Using r2SCAN in the unnamed code, I calculate the band gap of 9 crystals that contain magnesium one at a time until one reaches 1.999 eV within 0.080 eV. Earlier calculations provide the formation energy for all candidates, as follows.

| candidate | formation energy (eV/atom) |
|---|---|
| MgZr2O5 (Cmcm) | -3.50 |
| MgZnCd2Te4 (Amm2) | -0.68 |
| MgFeF4 (Cmmm) | -3.08 |
| MgZn5Se6 (Pmm2) | -0.94 |
| Mg5CdTe6 (Pm) | -0.98 |
| MgZn2Hg2Te5 (I-4m2) | -0.50 |
| Mg3ZnSe4 (P-43m) | -1.30 |
| MgSn2Sb2 (R-3m) | -0.11 |
| MgZn3O4 (P4/mmm) | -1.89 |

For crystals that contain magnesium, earlier results link a higher formation energy to a lower value of band gap in most cases. I pick candidates with this in mind. For MgZnCd2Te4, the first candidate, the band gap comes out as 1.496 eV. Since this falls short, the next candidate should have a lower formation energy. I choose Mg5CdTe6, at -0.98 eV/atom, and get 2.543 eV. The straight line through the last two results crosses the target at a formation energy near -0.82 eV/atom. The nearest candidate still open is MgZn5Se6, with -0.94 eV/atom, and its result is 2.036 eV. That matches the target of 1.999 eV within the tolerance, and I stop after three runs.